The aim was to find the share of Al replaced by Ga at which the mean nearest-neighbour distance of Al2O3 (R3m) reached 1.924 Å, within 0.004 Å. This was answered with MACE-MPA-0+D3(BJ) calculations in MACE 0.3.16. The set of settings was fixed in advance at 0, 25, 50, 75 and 100 %, so runs could be made at these values only.

The search began at 100 %, which gave 1.954 Å. After the first run at an extreme setting gave a value that was too high, the search was limited to settings on one side. The result for 50 % was 1.900 Å. A straight line through the last two runs reached the target at about 72 %. The nearest setting available, 75 %, gave 1.922 Å. That met the target of 1.924 Å within the tolerance, so the search stopped.